# Tuning the mean nearest-neighbour distance of Ti2Ni2SiGe (P2_1/m) by biaxial strain in the (010) plane

This search varies the biaxial strain in the (010) plane for Ti2Ni2SiGe (P2_1/m). The target is a mean nearest-neighbour distance of 2.4045 Å, give or take 0.0005 Å. The calculations use r2SCAN in VASP 6.6.1. We can run at -1, -0.5, 0, +0.5 and +1 %. No other settings are possible.

First run: at 0 %, the value is 2.4068 Å.

So far the result is too high. Since stretching a crystal usually moves its atoms apart, the next run uses -0.5 %. The result is 2.4044 Å.

This falls within the tolerance of the target value, 2.4045 Å. The search ends after two runs.